### Search over share of Te replaced by Se for a given transverse speed of sound of CaTe (rock salt)

The question addressed here is which share of Te replaced by Se gives CaTe (rock salt) a transverse speed of sound of 2.39 km/s, to within 0.03 km/s. Runs are carried out with PBEsol in GPAW 26.7.0. Only the settings 0, 50, 75 and 100 % are available for these runs.

Run one is made at 75 % and gives 2.79 km/s.

Too high so far. A second run, needed to establish the direction, is made at 100 % and returns 2.98 km/s.

Fitting a straight line to the last two results puts the target at roughly 22 %. The closest setting that can be used is 0 %, and it gives 2.38 km/s.

This falls within tolerance, so the search is complete after three runs.